For FeCoN2 (P-4m2), the biaxial strain in the (001) plane is sought at which the volume per atom equals 9.337 Å³ within a tolerance of 0.007 Å³. The calculations are done with PBEsol in VASP. Runs are possible at 0, +0.8, +1.6 and +2.4 %, and at no intermediate or other setting.

At 0 %, the first calculation yields 9.202 Å³. The current value is too low. It is known that stretching a crystal usually gives it more volume, so the search continues with +0.8 %, which yields 9.249 Å³. The straight line through the two most recent results meets the target at roughly +2.30 %. At +2.4 %, the nearest setting available, the result is 9.338 Å³. The target is thus met within the tolerance, and the search concludes after three runs.

For reference, all runs are collected in the following table in the sequence in which they were made.

| strain (%) | volume per atom (Å³) |
|---|---|
| 0 | 9.202 |
| 0.8 | 9.249 |
| 2.4 | 9.338 |